Search for a target band gap among crystals of space group P3m1 that contain sulfur

Question: which of the 9 crystals of space group P3m1 that contain sulfur has a band gap of 1.345 eV, within 0.060 eV? I calculate the band gap with PW91 in Quantum ESPRESSO, one candidate at a time.

Table of volume per atom for the candidates, taken from earlier calculations:

```
candidate   volume per atom (Å³)
Mg2TeS                      28.3
Cd2Pb2SeS3                  31.2
Zn2SeS                      21.7
Cd2SeS                      27.9
Zn2TeS                      24.6
Zn3SeS2                     21.1
Hg2SeS                      28.8
Cd2TeS                      30.7
Hg2TeS                      31.8
```

My choice follows earlier results for crystals of space group P3m1 that contain sulfur, in which a larger volume per atom mostly came with a smaller band gap.

Run 1 is Cd2Pb2SeS3, giving 1.144 eV.

Below target, so I go to Hg2SeS, with a smaller volume per atom of 28.8 Å³, and get 0.000 eV.

The result for Hg2SeS moved away from the target, against the rule of thumb, so volume per atom is not all that counts. I carry on. Since the value is too low, I pick Zn3SeS2, whose volume per atom is smaller at 21.1 Å³. Result: 1.408 eV.

Taking the last two results as a straight line, the target lies at a volume per atom near 21.4 Å³, so I calculate Zn2SeS (21.7 Å³) next: 1.371 eV.

This crystal meets the target of 1.345 eV, and the search is over.